Calculations with PBEsol in VASP 6.6.1 determine at which strain along [110] under uniaxial stress the transverse strain of PbSe (rock salt) comes to 0.25 % within 0.05 %. The available settings are limited to -1.6, -0.8, +0.8 and +1.6 %.

Our starting point is +1.6 %, with a result of −0.52 %. The current value is too low. Since a crystal that is stretched in one direction usually shrinks across it, the next run uses −0.8 % and gives 0.26 %. With 0.26 % at −0.8 %, the target of 0.25 % is met.